**Finding the share of P replaced by Sb that gives LaP (rock salt) a target bulk modulus**

Target: a bulk modulus of 71.18 GPa for LaP (rock salt), give or take 1.00 GPa. The setting to find is the share of P replaced by Sb. Calculations are done with PBEsol in VASP. The available settings are 0, 25, 50, 75 and 100 %. There are no runs at any other setting.

The first run is at 0 % and gives 78.19 GPa. We started at one end of the settings and landed too high. So the search continues on the only side left, with 50 %, giving 65.49 GPa. On a straight line through the last two results, the target sits at about 28 %. At 25 %, the nearest setting, we get 70.77 GPa. This lies within the tolerance of the target, and the search is done.